## Identifying a crystal with a prescribed density of states near the Fermi level among crystals that contain iron

To find a crystal among 13 crystals that contain iron whose density of states near the Fermi level equals 0.838 states/eV per atom within 0.050 states/eV per atom, we calculated the density of states near the Fermi level candidate by candidate using AM05 in SIESTA 5.4.2. The crystal structures used in these calculations had been relaxed beforehand with PBE.

The known values of the mean atomic mass for the candidates are collected in the following table.

\begin{tabular}{lrr}
\hline
candidate & structure & mean atomic mass (u) \\
\hline
FeBiTe3 & cubic perovskite & 129.5 \\
FePtSb & P-62m & 124.2 \\
Fe2Co3Ag3 & P4mm & 76.5 \\
FeNiPdPt & Cmmm & 104.0 \\
LaFeTe3 & cubic perovskite & 115.5 \\
SrFe2PbO6 & P4/mmm & 50.3 \\
ScFeTe3 & cubic perovskite & 96.7 \\
Fe2CoNi & P4/mmm & 57.3 \\
Mn3FeP4 & Pm & 43.1 \\
BaFe2PbO6 & P4/mmm & 55.2 \\
FePd & P4/mmm & 81.1 \\
FeCoPd & I4mm & 73.7 \\
La2CrFeO6 & R-3 & 48.2 \\
\hline
\end{tabular}

For crystals that contain iron, a higher mean atomic mass has mostly been found alongside a higher density of states near the Fermi level in earlier results, which informed the order in which candidates were examined.

The initial calculation, for SrFe2PbO6, gives 0.220 states/eV per atom. The value falls short of the target, and we therefore selected FeNiPdPt, whose mean atomic mass of 104.0 u is higher. Its calculation gives 1.049 states/eV per atom. A straight line through the last two results puts the target at a mean atomic mass of about 90.3 u. Of the candidates left, ScFeTe3 comes nearest, with 96.7 u. It gives 1.583 states/eV per atom. The value for ScFeTe3 departs further from the target, against the expected trend, so the mean atomic mass evidently does not determine the outcome on its own. We nevertheless continued the search. As the value lies above the target, the search continued with BaFe2PbO6, which has a lower mean atomic mass of 55.2 u and gives 0.232 states/eV per atom. Going by a linear estimate through the last two results, the target lies at a mean atomic mass near 73.8 u. Among the remaining crystals, FeCoPd is closest with 73.7 u, and it gives 0.883 states/eV per atom. This candidate is accordingly the crystal in question, which brought the search to an end.